The question here is at which strain along [100] under uniaxial stress the mean nearest-neighbour distance of Fe4Co5Ni (P4/mmm) comes within 0.0003 Å of 2.4338 Å. I answered it with PET-OMat-S calculations in UPET. My runs can be set up at -3, -1.5, 0, +1.5 and +3 % and nowhere else.

I started at 0 %, which gives 2.4365 Å. The current value is too high. From physics, stretching a crystal usually moves its atoms apart. The next setting is therefore -1.5 %, and there the value is 2.4343 Å. That was the right direction, but not far enough. The next run, at -3 %, gives 2.4330 Å. Between the adjacent settings -3 % and -1.5 %, the results bracket 2.4338 Å, but both miss it by more than the tolerance. The closest is -1.5 %, which gives 2.4343 Å. Interpolating linearly, I would expect 2.4338 Å at about -2.1 %.